Biaxial strain in the (001) plane and the volume per atom of Sc5AlInN7 (Cm)

The aim was to find the biaxial strain in the (001) plane at which the volume per atom of Sc5AlInN7 (Cm) reached 11.091 Å³, within 0.020 Å³. Each run was an r2SCAN calculation in VASP 6.6.1. Runs were possible only at -2.4, -1.6, -0.8 and 0 %.

The first run, at -2.4 %, gave 10.822 Å³.

The last value was too low. The next setting, -0.8 %, was taken from the side indicated by the fact that stretching a crystal usually gives it more volume, and the run gave 11.086 Å³.

Since this lay within the tolerance, the search was complete.